At which biaxial strain in the (001) plane does the volume per atom of Co3Ir2 (Immm) come to 12.258 Å³, within 0.020 Å³? Calculations with PBE in VASP 6.6.1 answer the question. The data set contains runs at -2.25, -1.5, -0.75 and 0 % only.

A first run at 0 % returns 12.494 Å³. Because the value is too high and stretching a crystal usually gives it more volume, the search chooses −0.75 % next. That run returns 12.377 Å³. A straight line through the last two runs reaches the target at about −1.51 %. The nearest available setting is −1.5 %, which gives 12.270 Å³. This lies within the tolerance, so the search stops.